This section searches 11 crystals that contain titanium for an elastic constant C33 of 572.0 GPa, with a tolerance of 10.0 GPa. The elastic constant C33 of each candidate is computed in turn with UPET at the PET-MAD-S 1.6 level.

The table below lists the mean nearest-neighbour distance of each candidate, taken from earlier calculations.

| candidate | structure | mean nearest-neighbour distance (Å) |
|---|---|---|
| Hf4TiN5 | I4/mmm | 2.2058 |
| Hf2TiC2N | I4mm | 2.2165 |
| Hf2Ti3C5 | R-3m | 2.2246 |
| TiWBC | R3m | 2.1907 |
| Ti3NbN4 | P4/mmm | 2.1112 |
| TiRuGe | P4/nmm | 2.5799 |
| TiZnI6 | R-3 | 2.7726 |
| Ti3Zn2W | P4/mmm | 2.7216 |
| TiNbSi2 | P4/mmm | 2.5454 |
| Ti2TaMo3 | P4/mmm | 2.7587 |
| TiVC | R3m | 2.0432 |

Earlier results for crystals that contain titanium show that those with a larger mean nearest-neighbour distance mostly have a lower elastic constant C33. This was used to guide the choice. The first calculation is for Ti2TaMo3 and gives 222.3 GPa. Since the value is too low, the next candidate should have a smaller mean nearest-neighbour distance. Ti3NbN4 (2.1112 Å) is chosen and gives 576.0 GPa. Since the result agrees with 572.0 GPa, this crystal is the one that was looked for.